At which thickness of a film with (110) faces does the mean nearest-neighbour distance of AlN (zinc blende) reach 1.8605 Å, within 0.0020 Å? We answer this with PBEsol calculations in GPAW 26.7.0. Runs are restricted to 6.2, 10.8, 15.5 and 20.1 Å, and no other settings can be requested.

At 15.5 Å, the calculation gives 1.8717 Å.

The value is too high. With a single point the direction is unclear, so we try 10.8 Å, which gives 1.8606 Å. This matches the target of 1.8605 Å within tolerance. The search stops after two runs.